## Search for a target formation energy among crystals of four elements

The aim is to find which of 12 crystals of four elements has a formation energy of −1.45 eV/atom, within 0.08 eV/atom. The formation energy is calculated with PBEsol in VASP, one candidate at a time.

Values of the volume per atom for the candidates are known from earlier calculations and are collected below.

```
candidate,volume per atom (Å³)
SrVNiAs2 (I-4m2),18.97
Li2MgGeO4 (C2/m),8.81
HfNbAlC (P-3m1),15.28
ZrHfMoN3 (I4mm),11.07
SrNbRu2O6 (Fm-3m),11.45
Si2GeSnO8 (P321),18.22
Hf4Ni4GeSn3 (P-43m),17.78
MgCd3Cu2O6 (P3m1),13.45
AlGa2In3Sb6 (P3m1),31.72
ZrHf2SiO8 (Amm2),10.59
TiTaSiGe (Pmmm),15.48
K2PO3F (Pnma),16.22
```

Among crystals of four elements, a larger volume per atom has mostly gone with a higher formation energy in earlier results, and the search makes use of this.

1. The first calculation is made for MgCd3Cu2O6 and yields −1.10 eV/atom.
2. Since the result is above the target, a crystal with a smaller volume per atom is chosen next. This is SrNbRu2O6, whose volume per atom is 11.45 Å³, and its result is −1.20 eV/atom.
3. Because the last result is too high, the search moves to a crystal with a smaller volume per atom, namely Li2MgGeO4 (8.81 Å³). The result is −2.23 eV/atom.
4. The last two results, joined by a straight line, indicate a volume per atom of about 10.81 Å³. The next candidate is therefore ZrHf2SiO8, whose volume per atom of 10.59 Å³ is closest, and the calculation gives −3.22 eV/atom.
5. With ZrHf2SiO8, the result moves away from the target rather than toward it. The volume per atom is evidently not all that counts, and further candidates are needed. Because the last result is too low, the search moves to a crystal with a larger volume per atom, namely ZrHfMoN3 (11.07 Å³). The result is −1.44 eV/atom.

This crystal meets the target of −1.45 eV/atom within the tolerance, and the search ends after five runs.